Search among crystals that contain selenium for a crystal with a set effective electron mass

Among 10 crystals that contain selenium, a crystal with an effective electron mass of 0.10 mₑ, within 0.01 mₑ, is sought. Candidates are calculated one after the other with PBEsol+D3(BJ) in SIESTA. The structures used here had been relaxed beforehand with PBE+D3(BJ). For each candidate, the band gap has been determined in earlier calculations. These values are collected in the table below.

| candidate | structure | band gap (eV) |
|---|---|---|
| SbSeI | Pnma | 1.257 |
| Ga3InTeSe3 | P3m1 | 0.326 |
| Ga3In3Se4S2 | Cm | 0.512 |
| Ga4Te2SeS | P3m1 | 0.432 |
| Sn3SeS5 | R3 | 0.926 |
| BiSbTeSe2 | R3m | 0.346 |
| GaInSe2 | P-3m1 | 0.368 |
| Sb4Se3SI4 | Pm | 1.225 |
| Al4Te2SeS | P3m1 | 0.791 |
| As4Se3SI4 | Pm | 0.921 |

In choosing candidates, use is made of earlier results for crystals that contain selenium, in which a larger effective electron mass was mostly found where the band gap was larger.

A first calculation was made for Al4Te2SeS, giving 0.43 mₑ. That is too high, so the next candidate should have a smaller band gap: Ga3InTeSe3, with a band gap of 0.326 eV. It gives 0.07 mₑ. A linear estimate from the last two results places the target near a band gap of 0.365 eV. The closest remaining candidate is GaInSe2, at 0.368 eV, for which 0.07 mₑ was obtained. The value is too low. The search moves to a larger band gap. For Ga4Te2SeS, with 0.432 eV, the result is 0.11 mₑ. This is the crystal that was looked for, and no further candidates are examined. In total, four runs were required.